## Finding the right biaxial strain in the (110) plane for a chosen density in GaCuSe2 (I-42d)

At which biaxial strain in the (110) plane does the density of GaCuSe2 (I-42d) reach 5.437 g/cm³, within 0.008 g/cm³? Calculations with r2SCAN in the unnamed code can answer this. Runs were possible at a fixed set of settings only. These were 0, +0.75, +1.5 and +2.25 %.

The search begins at 0 %, with a result of 5.542 g/cm³.

The search tries +1.5 % next and gets 5.436 g/cm³. The reason for this choice is simple. The value was too high, and stretching a crystal usually lowers its density. That meets the target of 5.437 g/cm³. The answer is +1.5 %, with 5.436 g/cm³, found after two runs.